## Screening crystals of space group Cmc2_1 that contain sulfur by band gap

Which of 9 crystals of space group Cmc2_1 that contain sulfur has a band gap of 1.400 eV, within 0.050 eV? The band gap is calculated with HSE06@PBE in GPAW, one candidate at a time. Before these calculations, the structures had been relaxed with another method, PBE. The following table gives the mean atomic mass, which is known in advance for all candidates:

```
candidate,mean atomic mass (u)
Ag2GeS3,64
MgZnCdS2O,47
Li4SnS3O,29
K3SbS4,46
Zn3SO2,43
MgZnCdS3,50
Li4ZrS3O,26
Rb2S3,53
Li4GeS3O,24
```

To pick the next candidate, we use a trend seen in earlier results for crystals of space group Cmc2_1 that contain sulfur: a higher mean atomic mass mostly comes with a smaller band gap.

The first candidate is Rb2S3, with a band gap of 2.316 eV.

Too high. A higher mean atomic mass is needed, so Ag2GeS3 (64 u) is next, giving 1.435 eV.

Here the search ends, since this is the crystal we wanted.